# Screening crystals that contain cadmium for a chosen formation energy

We are looking for a formation energy of −1.69 eV/atom, within 0.06 eV/atom, among 11 crystals that contain cadmium. The formation energy is calculated for one crystal at a time, with r2SCAN in VASP 6.6.1. For every candidate the mean atomic mass is already known. Here it is:

| candidate | mean atomic mass (u) |
|---|---|
| Cd6Te4SeS (P3) | 107.99 |
| Mg6CdO7 (I4/mmm) | 26.45 |
| InCdPS (R3m) | 72.57 |
| MgCdSnS3 (P3m1) | 58.60 |
| MgCdGePbO6 (R3) | 51.25 |
| CaCd2 (P6/mmm) | 88.30 |
| Ga4CdBi4S (R3m) | 125.93 |
| Mg10TlCd (C2) | 46.65 |
| Mg2CdGe3O6 (Cm) | 39.58 |
| Zn3CdO4 (R-3m) | 46.57 |
| Cd2SeS (I-42d) | 83.96 |

Among crystals that contain cadmium, a higher mean atomic mass has mostly gone with a higher formation energy in earlier results, which tells us where to look.

Starting with Mg6CdO7, we get −2.71 eV/atom. Being below the target, the result points to a higher mean atomic mass. For InCdPS (mean atomic mass 72.57 u), the calculation gave −0.57 eV/atom. From the last two results, a straight line points to a mean atomic mass of about 48.43 u. Among those left, Mg10TlCd is closest with 46.65 u. The calculation gives −0.03 eV/atom. Contrary to what we expected, Mg10TlCd is further from the target. Clearly, more than the mean atomic mass matters. Since the result exceeds the target, the next candidate has a lower mean atomic mass. This is Mg2CdGe3O6 (39.58 u), which gives −1.72 eV/atom. So this crystal is the one we were looking for.